A target minimum direct gap among sheets that contain selenium

Among 10 sheets that contain selenium, we look for a minimum direct gap of 1.017 eV, within 0.080 eV. Calculations with r2SCAN+D3(BJ) in VASP 6.6.1 handle one candidate at a time.

Each candidate's mean nearest-neighbour distance is already known from past calculations. The table gathers them in one place.

```
candidate                   form  mean nearest-neighbour distance (Å)
Hf2TeSeS2               2 layers                               2.6113
BiSb3Te2Se4         single layer                               2.8131
In2SeS       parallel, S over In                               2.5834
GaInTeSe                3 layers                               2.6332
Ga3InSe4            single layer                               2.4751
HgPbSe2                 2 layers                               2.7041
BiSb3Te3Se3         single layer                               2.8838
GeAsSe                  2 layers                               2.3910
HfPtSe2S2               2 layers                               2.4707
Ga4Se3S             single layer                               2.4066
```

In earlier results for sheets that contain selenium, those with a larger mean nearest-neighbour distance mostly had a smaller minimum direct gap. This rule shapes which candidate comes next.

The first calculation is for Ga3InSe4. It yields 2.352 eV. This is above the target. A candidate with a larger mean nearest-neighbour distance should help, and BiSb3Te2Se4 has one, at 2.8131 Å. Its result is 1.251 eV. The result is too high. The next pick is BiSb3Te3Se3, with a larger mean nearest-neighbour distance of 2.8838 Å. It returns 1.081 eV. This crystal matches 1.017 eV closely enough. The search is over.